Screening crystals of space group Pmmm that contain carbon for a specified formation energy

Out of 13 crystals of space group Pmmm that contain carbon, I looked for one with a formation energy of 0.4546 eV/atom, within 0.0500 eV/atom. Each candidate was calculated in turn using PBE in GPAW. The following table shows the volume per atom of each candidate, which was obtained in earlier calculations.

| candidate | volume per atom (Å³) |
|---|---|
| Ta3NbC4 | 11.218 |
| Ta5NbC6 | 11.229 |
| Ta5AlC6 | 11.019 |
| Cu3CS | 12.947 |
| Zr3Ti3In2C2 | 17.184 |
| Cd3SeC | 21.722 |
| TiTa7C8 | 11.114 |
| Cu3TeC | 15.678 |
| Cd3CS | 20.695 |
| ZrTi2VC4 | 10.612 |
| Cu3SeC | 14.015 |
| Cd3TeC | 23.362 |
| Ta5VC6 | 10.935 |

Among crystals of space group Pmmm that contain carbon, previous results show that the formation energy is mostly higher where the volume per atom is larger, so the choice was guided by the volume per atom. First, Zr3Ti3In2C2 was calculated, and the result is -0.5835 eV/atom. As this is too low, a crystal with a larger volume per atom was needed, and Cd3TeC, at 23.362 Å³, gives 0.5175 eV/atom. Based on a straight line through the last two results, the volume per atom needed is about 23.009 Å³. The closest remaining candidate is Cd3SeC (21.722 Å³), giving 0.4494 eV/atom. As this falls within the tolerance, this crystal is the one sought, and no further crystals were examined.